Screening crystals that contain iron for a prescribed density of states near the Fermi level

We search 9 crystals that contain iron for a density of states near the Fermi level of 0.413 states/eV per atom within 0.020 states/eV per atom. The density of states near the Fermi level of each candidate is calculated separately with AM05 in Quantum ESPRESSO. The geometries used here come from an earlier relaxation with PBEsol.

The mean atomic mass is available for all candidates and appears in the following table.

| candidate | mean atomic mass (u) |
|---|---|
| FeCo3 (Cu3Au type) | 58 |
| FeNi3 (Cu3Au type) | 58 |
| FeSbO3 (R3c) | 45 |
| FeRuBi2O6 (R3) | 67 |
| Fe3Co5 (Pm) | 58 |
| FeNiPt2 (P2/m) | 126 |
| Fe3Pt5 (Pm) | 143 |
| Fe6Ge2C (P-62m) | 55 |
| Fe2CoCuB4 (Imm2) | 35 |

Earlier results are available for crystals that contain iron. They show that the density of states near the Fermi level mostly rises with the mean atomic mass, so a higher mean atomic mass points to a higher density of states near the Fermi level. This guides the selection.

The search starts with FeNi3, which gives 0.763 states/eV per atom.

Since the value is too high, FeSbO3 is taken next for its lower mean atomic mass of 45 u. The result is 0.409 states/eV per atom.

This crystal meets the target within the tolerance. The search is complete.